The question here is at which pressure the Drude plasma energy of SnAs (rock salt) reaches 8.78 eV, to within 0.02 eV. We answer it with r2SCAN calculations in the unnamed code. The calculations can only be run at the following settings: 0, 1.5, 3 and 4.5 GPa.

We begin at 4.5 GPa and obtain 9.11 eV. With the starting setting at one extreme and its result too high, the remaining options all lay in one direction. Following that direction, 1.5 GPa was run next and gave 8.91 eV. From a linear estimate based on the last two runs, about −0.5 GPa should reach the target. The closest setting available is 0 GPa, giving 8.79 eV. This result meets the target within the tolerance, so we stopped the search at this point.